## Searching crystals that contain lithium for a target maximum zone-centre phonon frequency without LO shift

Goal: find which of 9 crystals that contain lithium comes to a maximum zone-centre phonon frequency without LO shift of 279.0 cm⁻¹, within 10.0 cm⁻¹. I ran PBE+D3(BJ) in CP2K, one candidate after another. From earlier calculations I have the mean nearest-neighbour distance for every candidate:

| candidate | structure | mean nearest-neighbour distance (Å) |
|---|---|---|
| LiZn2 | P6/mmm | 2.545 |
| LiAu2 | P6/mmm | 2.701 |
| LiAgS | half-Heusler | 2.551 |
| Li3SI | R3 | 2.486 |
| LiInO2 | R-3m | 2.225 |
| Li2GePbTe4 | I-4 | 2.719 |
| Li2Se | antifluorite | 2.547 |
| Li2O | antifluorite | 1.971 |
| LiBiO2 | R-3m | 2.365 |

For crystals that contain lithium, earlier results point to a pattern: a larger mean nearest-neighbour distance usually comes with a lower maximum zone-centre phonon frequency without LO shift. That is what I went by here. The search starts at LiAu2, whose maximum zone-centre phonon frequency without LO shift is 217.5 cm⁻¹. That is too low, so next is a crystal with a smaller mean nearest-neighbour distance: LiAgS, with 2.551 Å. It gives 279.4 cm⁻¹. That matches the target of 279.0 cm⁻¹ within the tolerance, so this crystal is the one, found after two runs.